Among 10 crystals that contain caesium, one with a longitudinal speed of sound of 3.81 km/s (tolerance 0.05 km/s) is wanted. Candidates are calculated singly with r2SCAN in the unnamed code. For each candidate, the mean nearest-neighbour distance is already known from previous calculations:

<table>
<tr><th>candidate</th><th>structure</th><th>mean nearest-neighbour distance (Å)</th></tr>
<tr><td>CsRb3H4</td><td>Pm-3m</td><td>3.060</td></tr>
<tr><td>CsCrS2</td><td>R-3m</td><td>2.706</td></tr>
<tr><td>CsPbBr3</td><td>cubic perovskite</td><td>3.214</td></tr>
<tr><td>CsSnI3</td><td>cubic perovskite</td><td>3.369</td></tr>
<tr><td>Cs2Rb3KBr6</td><td>Cmmm</td><td>3.572</td></tr>
<tr><td>Cs3Rb2Ca2As3</td><td>Imm2</td><td>3.435</td></tr>
<tr><td>Cs2InBiBr6</td><td>Fm-3m</td><td>3.145</td></tr>
<tr><td>CsCd4P3</td><td>R-3m</td><td>2.733</td></tr>
<tr><td>Cs2GePbI6</td><td>Fm-3m</td><td>3.262</td></tr>
<tr><td>CsRb3F4</td><td>Pm-3m</td><td>2.874</td></tr>
</table>

For crystals that contain caesium, earlier results link a larger mean nearest-neighbour distance to a lower longitudinal speed of sound in most cases. This trend guides which candidate is tried next. The first candidate is CsRb3H4, with a longitudinal speed of sound of 2.78 km/s. Below the target, so the search turns to a smaller mean nearest-neighbour distance. CsCd4P3, at 2.733 Å, yields 3.79 km/s. It is the crystal that was looked for, found after two runs.